Which of the crystals of space group P4/mmm that contain selenium comes closest to the wanted density

Candidates from a set of 10 crystals of space group P4/mmm that contain selenium are calculated in turn, with PBE in the unnamed plane-wave code, until one has a density within 0.200 g/cm³ of 3.350 g/cm³.

Known values of mean atomic mass for the candidates are listed below.

\begin{tabular}{lr}
\hline
candidate & mean atomic mass (u) \\
\hline
PtSe2 & 117.67 \\
SiSe4 & 68.79 \\
WSe3 & 105.19 \\
Ga2SeS3 & 52.43 \\
TiMoSe4 & 76.62 \\
MgCdSe & 71.90 \\
ZrMoSe4 & 83.84 \\
PdPtSe2 & 114.86 \\
GaInSe & 87.84 \\
InBSe2 & 70.89 \\
\hline
\end{tabular}

Previous results for crystals of space group P4/mmm that contain selenium relate the two properties. Those with a higher mean atomic mass mostly have a higher density, and this directs the choice. MgCdSe is calculated first and gives a density of 4.032 g/cm³. A value above the target calls for a lower mean atomic mass. The choice is SiSe4, whose mean atomic mass is 68.79 u, and its result is 3.306 g/cm³. This is the crystal sought. The search ends after two runs.